The aim is to find the strain along [100] under uniaxial stress at which Al3Co (P4/mmm) has a volume per atom of 14.27 Å³, within 0.01 Å³. The volume per atom is calculated with PBE in VASP. The settings at which a run can be performed are -1.2, 0, +1.2 and +2.4 %, and no intermediate values are available.

At 0 %, the first calculation yields 14.19 Å³. The current value is too low. Since stretching a crystal usually gives it more volume, the next run moves to +2.4 %, which gives 14.34 Å³. A straight line through the two latest results gives about +1.3 %. The nearest setting that can be used is +1.2 %. It gives 14.27 Å³. This is within the tolerance of the target, and the search stops after three runs.